### Search among crystals that contain iridium for a target density

The search covers 11 crystals that contain iridium. Density is calculated successively with HSE06 in the unnamed code until a value within 0.5 g/cm³ of 5.4 g/cm³ is found. Mean atomic mass is already known for each candidate:

| candidate | mean atomic mass (u) |
|---|---|
| PdIrO2 (R-3m) | 82.7 |
| IrWO4 (Cmmm) | 73.3 |
| NiIrSi2 (Pmc2_1) | 76.8 |
| RhIrMo6 (Pm-3) | 108.9 |
| Ta2Pd5Ir5 (P2/m) | 154.6 |
| Al5Ir (Pmmm) | 54.5 |
| SrIrGe3 (I4mm) | 99.5 |
| Ti5Ir3 (P4/mmm) | 102.0 |
| AlIr7 (I4/mmm) | 171.6 |
| TiAl5Ir (P4/mmm) | 53.6 |
| V7Ir (I4/mmm) | 68.6 |

The choice of the next candidate follows a trend seen in earlier results for crystals that contain iridium: a higher mean atomic mass mostly comes with a higher density.

1. The first candidate is Al5Ir. Its density is 6.0 g/cm³.
2. Too high. Next candidate with a lower mean atomic mass: TiAl5Ir (53.6 u), result 5.5 g/cm³.

The result matches 5.4 g/cm³, so this crystal is the one sought. The search ends after two runs.